Search for a target effective hole mass among crystals of four elements

The aim is to find which of 12 crystals of four elements has an effective hole mass of 0.26 mₑ, within 0.04 mₑ. The effective hole mass is calculated for one candidate at a time with PBE in SIESTA 5.4.2. The crystal structures had been relaxed with r2SCAN before these calculations. Values of the band gap from earlier calculations are available for the candidates and are summarised below.

```
candidate,structure,band gap (eV)
ScIn2BN4,P3m1,0.778
LuZrNO2,Pmma,0.944
ZrHfSn2O6,P4mm,1.318
ZnCd3HgSe5,Cm,0.408
YZrNO2,Pmma,0.902
ZrHf2TiO8,R3m,1.981
Ga3InHg2Se8,C2,1.042
ScTaSn2O6,Amm2,2.295
ScGa2BN4,P3m1,2.130
GaIn3Hg2Se8,C2,0.878
Ba2ZrSnO6,Fm-3m,3.933
ScAlSi2O7,C2,4.526
```

Among crystals of four elements, a larger band gap has mostly gone together with a larger effective hole mass in earlier results, and the choice was made accordingly. The search begins with ScTaSn2O6, which gives 0.58 mₑ. Since the value is too high, the next candidate should have a smaller band gap. ZrHfSn2O6 (1.318 eV) is chosen and gives 0.53 mₑ. Too high a value calls for a smaller band gap. The next candidate, GaIn3Hg2Se8 with 0.878 eV, gives 0.25 mₑ. The search ends here, as this crystal fits the target. In total, three runs were made.